At what share of N replaced by P does the maximum gap near the Fermi level of TaNO (P2_1/c) reach 2.495 eV, within 0.020 eV? To be settled by DD-RSH-CAM calculations in the unnamed plane-wave code. Geometries: taken from a prior relaxation with HSE06. We are restricted to 0, 4.17, 6.25 and 12.5 %. Any other setting cannot be run.

Began at 12.5 % and got 2.388 eV. A value below the target at the end of the range leaves only one direction open. The run with 6.25 % comes next and gives 2.432 eV. Still short of the target after the last step, so further in the same direction, to 4.17 %. Result: 2.487 eV. Inside the tolerance, so search finished. Total: three runs.